This section looks for a crystal among 12 crystals that contain aluminium whose formation energy is -3.0593 eV/atom, give or take 0.0300 eV/atom. Candidates are calculated one by one with PBE in VASP.

Earlier calculations give the volume per atom of each candidate, as listed below.

```
candidate,structure,volume per atom (Å³)
CaZrAl2O6,R32,10.119
Al2In3AsP4,Cm,24.583
Al2Ga2AsP3,R3m,21.526
LaAl2Pb2,P-3m1,29.012
Y3Al3NiPd2,P-6,19.541
Al2FeCo3,P-3m1,11.553
Al3SbPN,Imm2,19.019
Al2Ga3In3As8,P3m1,25.867
AlGaTl4Sb6,Pm,35.853
Al3NiCu2,P-3m1,12.851
MnAlCoCu,P4mm,12.574
ScAlGa4N6,P3m1,12.054
```

The choice is guided by earlier results for crystals that contain aluminium: those whose volume per atom is larger mostly have a formation energy that is higher.

Starting with MnAlCoCu, the calculation gives -0.1778 eV/atom. With the result above the target, we try CaZrAl2O6, whose volume per atom of 10.119 Å³ is smaller. Its result is -3.0617 eV/atom. That makes it the crystal the search was after, and it ends after two runs.